The pressure at which NaLaSn2O6 (Fm-3m) reaches a target band gap

The aim is to find the pressure that brings the band gap of NaLaSn2O6 (Fm-3m) to 1.62 eV within 0.03 eV. We calculate this with PBE in SIESTA 5.4.2. A relaxation with r2SCAN provides the crystal structures used here. We compute this quantity only at 0, 2.5, 5, 7.5 and 10 GPa.

The first run, at 0 GPa, gives 1.45 eV.

The search starts at one end of the range, where the value turns out too low. The remaining settings all lie on one side, and the run with 2.5 GPa returns 1.63 eV.

This run satisfies the tolerance and completes the search.